### Search over pressure for a given effective hole mass of W3MoSe8 (Pmm2)

The question addressed here is which pressure gives W3MoSe8 (Pmm2) an effective hole mass of 0.71 mₑ, to within 0.01 mₑ. Runs are carried out with PBE+D3(BJ) in GPAW 26.7.0. It should be borne in mind that the workflow permits runs at 0, 1.5, 3 and 6 GPa alone.

A first calculation at 0 GPa returns 0.86 mₑ. Next is 3 GPa, which gives 0.77 mₑ. It was chosen because the first run, at an extreme of the range, gave a value above the target, so only one side of the range was left to search. On a linear estimate from the two most recent runs, the target lies near 5.0 GPa. A run at 6 GPa, the nearest available setting, gives 0.72 mₑ. The target is reached to within tolerance, and the search ends.